Here the target is a mean nearest-neighbour distance of 1.9280 Å for TiO2 (I4_1/amd), within 0.0030 Å, and the quantity we vary is the share of Ti replaced by Sn. Calculations are done with r2SCAN+D3(BJ)-ATM in the unnamed plane-wave code. Keep in mind that calculations are available only at 0, 25, 50, 75 and 100 %, so the answer has to be one of these settings.

The calculation at 25 % comes out at 1.9370 Å.

Too high. To learn which direction helps, we make a second run at 0 % and obtain 1.9298 Å. With 1.9298 Å at 0 %, we are within the tolerance, so the search ends here.